This memo reports a search for the biaxial strain in the (0001) plane at which CoNi3 (R-3m) has a density of 9.388 g/cm³, to within 0.030 g/cm³. All runs use PBEsol in Quantum ESPRESSO 7.5. Only the following settings can be checked: -1.5, 0, +1.5 and +3 %.

First, at +1.5 %: 9.197 g/cm³.

The value so far is too low. Since stretching a crystal usually lowers its density, the next run moves to −1.5 %, which gives 9.606 g/cm³.

Drawing a straight line through the last two results puts the target near +0.1 %. At 0 %, the nearest setting available, the result is 9.397 g/cm³.

Since this is within tolerance, the search ends after three runs.